**Tuning the mean nearest-neighbour distance of Ge3Sn (P-4m2) by biaxial strain in the (110) plane**

I wanted to find the biaxial strain in the (110) plane at which Ge3Sn (P-4m2) had a mean nearest-neighbour distance of 2.541 Å, to within 0.001 Å, and ran GFN1-xTB calculations in tblite to find it. Runs were possible at -1, 0, +1 and +2 % and at no other settings.

My first run was at 0 %. It gave 2.533 Å. The result so far was too low, and stretching a crystal usually moves its atoms apart. That pointed to +1 % as the next setting, which gave 2.540 Å. That matched the target of 2.541 Å within the tolerance, so I stopped.